Selection of crystals that contain magnesium by minimum direct gap

Calculations with r2SCAN in VASP 6.6.1 are used to search 10 crystals that contain magnesium for a minimum direct gap of 3.2 eV, within 0.2 eV. One candidate is calculated at a time. Prior to these calculations, all structures were relaxed with PBE.

The mean atomic masses of the candidates are known beforehand and are tabulated below.

| candidate | structure | mean atomic mass (u) |
|---|---|---|
| MgO | Pm-3n | 20 |
| MgZnF4 | P-42_1m | 28 |
| MgSeO4 | Cmcm | 28 |
| Mg2Cd2SeS3 | Cmmm | 56 |
| MgGeO3 | C2/c | 29 |
| MgCdSn2O6 | Cm | 47 |
| MgSiO3 | R3c | 20 |
| SrCa2MgSi2 | Pmn2_1 | 41 |
| Mg2BeHg2Te5 | R3m | 110 |
| MgZn2CdO4 | P3m1 | 41 |

Previous results for crystals that contain magnesium suggest that a higher mean atomic mass is mostly accompanied by a smaller minimum direct gap. The next candidate is chosen on this basis. A first calculation, for MgCdSn2O6, gives 1.7 eV. To raise the result, the next crystal has a lower mean atomic mass: MgZnF4, at 28 u. Its calculation gives 5.7 eV. Since the result exceeds the target, the next candidate should have a higher mean atomic mass. This is SrCa2MgSi2 (41 u), which gives 0.5 eV. A straight line through the last two results puts the target at a mean atomic mass of about 34 u. Of the remaining candidates, MgGeO3 comes nearest (29 u), and it gives 3.2 eV. The search is therefore complete, with this crystal as the result after four runs.